Question: at which share of O replaced by S does the lattice parameter c of ZrHfO4 (Cmmm) reach 3.40 Å, within 0.02 Å? We answer this with SevenNet-0 calculations in SevenNet. Runs are only possible at 0, 25, 50, 75 and 100 %.

At 0 %, the first calculation gives 3.26 Å.

The opening run used one end of the settings. Its value is below what we want. Only the settings on one side can help now. With 25 %, the result is 3.35 Å.

The last two runs suggest, by a straight line, a setting of about 39 %. The closest we can use is 50 %. It gives 3.39 Å.

The result falls within the tolerance. The search is done, with three runs in total.

All runs from this page are collected here. They appear in the order they were made.

| share replaced (%) | c (Å) |
|---|---|
| 0 | 3.26 |
| 25 | 3.35 |
| 50 | 3.39 |